Search over 10 crystals of four elements for a volume per atom of 14.1 Å³, within 0.6 Å³. One r2SCAN calculation per candidate, run in VASP. Already available for all candidates is the mean atomic mass:

| candidate | mean atomic mass (u) |
|---|---|
| K2AuPCl6 (Fm-3m) | 51.9 |
| GaInSbAs (I-4m2) | 95.3 |
| AlRuBi2O6 (R3) | 64.2 |
| SrLaAlO4 (I4mm) | 45.4 |
| Ca4AgAuO6 (C2/m) | 46.8 |
| HfTi2SiO8 (Pm) | 35.9 |
| Cd2SiSnAs4 (Aem2) | 83.9 |
| CaMgAsCl (Pmm2) | 43.7 |
| CdPbSeS (R3m) | 107.7 |
| Mg2ScPO2 (I4/mmm) | 26.1 |

Among crystals of four elements, a higher mean atomic mass has mostly gone with a larger volume per atom in earlier results. The search uses this to pick candidates. Cd2SiSnAs4 is calculated first and gives 26.2 Å³. Too high, so a crystal with a lower mean atomic mass is next: HfTi2SiO8 (mean atomic mass 35.9 u). It gives 10.3 Å³. A linear estimate puts the target at a mean atomic mass of about 47.4 u. Ca4AgAuO6 comes nearest with 46.8 u and yields 13.7 Å³. This crystal meets the target within the tolerance. The search stops here.